**Which strain along [001] under uniaxial stress gives AlIn3P4 (Cm) the wanted volume per atom**

At which strain along [001] under uniaxial stress does the volume per atom of AlIn3P4 (Cm) reach 24.64 Å³, within 0.01 Å³? We answer this with vdW-DF-cx calculations in SIESTA 5.4.2. Runs are restricted to -2.4, -1.6, -0.8 and 0 %, and no other settings can be requested.

A first run at -2.4 % yields 24.47 Å³. The current result is too low, and stretching a crystal usually gives it more volume. The search therefore moves to -1.6 % and obtains 24.56 Å³. The last two runs, joined by a straight line, point to about -0.89 %. The closest setting we can use is -0.8 %, giving 24.64 Å³. That is close enough to the target of 24.64 Å³, and no further runs are needed.